### Al4GaSb5 (Imm2): the share of Al replaced by In required for a specified transverse speed of sound

Calculations with PET-OMAD-S in UPET were used to establish the share of Al replaced by In at which Al4GaSb5 (Imm2) attained a transverse speed of sound of 1.89 km/s, with a tolerance of 0.02 km/s. The grid of settings comprised 25, 50, 75 and 100 % only.

A first calculation was made at 50 % and gave 2.13 km/s.

As the first result lay above the target and its dependence on the setting was not yet known, the next run was made at 100 %. This gave 1.90 km/s. This was within the tolerance, and the search ended.